The search looks among 8 crystals of space group Amm2 for one with a shear modulus of 84 GPa, within 4 GPa. Each candidate is calculated in turn with PET-OMat-S in UPET. For each candidate, the volume per atom was calculated earlier. These values appear below.

| candidate | volume per atom (Å³) |
|---|---|
| Mg6AuSb | 22.15 |
| TaNb2P3 | 16.12 |
| Ni5AgSn2 | 13.87 |
| ZrFe2WO8 | 13.96 |
| MnFeNi9Pt | 11.49 |
| Ti3Co2PtSi2Ge | 13.96 |
| Zr2HfTi5N4 | 13.78 |
| CuAg3Au2Sn2 | 18.74 |

Among crystals of space group Amm2, a larger volume per atom mostly goes with a lower shear modulus, according to earlier results. The search made use of this.

The first candidate is ZrFe2WO8. Its shear modulus is 31 GPa.

This falls short of the target. MnFeNi9Pt is chosen next, since its volume per atom of 11.49 Å³ is smaller. The result is 87 GPa.

This crystal is therefore the one sought.